Target: a formation energy of -0.5102 eV/atom ± 0.0300 eV/atom. Candidates: 16 crystals of space group Cm that contain selenium. Method: PBEsol, GPAW 26.7.0, one candidate per run. For each candidate the mean atomic mass is known in advance. The table gives these values.

```
candidate       mean atomic mass (u)
HfSeS                           96.5
Mg3Cd4Te6Se                     97.7
Pb2TeSe                        155.2
ZrSn3Se2S6                      66.5
SnSeS                           76.6
Na2MgSnSe3S                     57.2
Li2HgSiTeSe3                    75.9
Ga3SbTe3Se3                     95.1
TiSn3Te3SeS4                    82.8
Zn3Al3Sb2AsSe3                  69.4
Al2GaAu3Se6                     99.0
Sb4Te3SeS2                     101.3
Mg5Zn3TeSeS6                    44.8
Zn4Be2Te3Se3                    74.9
MgMnTeSe                        71.5
GaTlTeSe                       120.2
```

The choice is guided by earlier results for crystals of space group Cm that contain selenium: in most of them, a higher mean atomic mass is accompanied by a higher formation energy.

The search starts with ZrSn3Se2S6, which gives -0.6503 eV/atom.

Below target. Next: SnSeS, higher mean atomic mass (76.6 u). Result: -0.3965 eV/atom.

Estimate (straight line through the last two results): mean atomic mass about 72.1 u. Nearest remaining: MgMnTeSe (71.5 u). Result: -0.5179 eV/atom.

This crystal is therefore the one sought, and no further candidates are examined.